## Formation energy as a selection criterion for crystals of space group Pm

The 14 crystals of space group Pm considered here are calculated one at a time with PBE+D3(BJ) in VASP, until one gives a formation energy of −0.8809 eV/atom within 0.0300 eV/atom. The following table gives, for each candidate, the volume per atom as found in earlier calculations.

\begin{tabular}{lr}
\hline
candidate & volume per atom (Å³) \\
\hline
HfPtSe2S2 & 20.948 \\
GeSn3Se3S5 & 22.750 \\
WMo3Se3S5 & 18.247 \\
Nb2SeS3 & 19.193 \\
Re4Se3S5 & 18.304 \\
TiWMo2S8 & 17.725 \\
Ta2Mo2Se3S5 & 19.027 \\
WTeS & 21.343 \\
YTaSe3S3 & 21.238 \\
In4Se3S & 28.565 \\
Sn2I3Br3 & 36.579 \\
SnTeSe & 27.768 \\
W3MoTe8 & 24.667 \\
Li2TeH2O & 12.683 \\
\hline
\end{tabular}

In earlier results for crystals of space group Pm, those with a larger volume per atom have mostly shown a higher formation energy. The search makes use of this.

The first candidate is Nb2SeS3, with a formation energy of −1.0875 eV/atom. With the result below the target, GeSn3Se3S5 follows, having a volume per atom of 22.750 Å³, which is larger. Its result is −0.3925 eV/atom. From the last two results, a linear estimate suggests a volume per atom of about 20.250 Å³. The remaining candidate nearest to this is HfPtSe2S2 (20.948 Å³), giving −0.8928 eV/atom. With the target of −0.8809 eV/atom met within the tolerance, the search ends here, after three runs, with this crystal.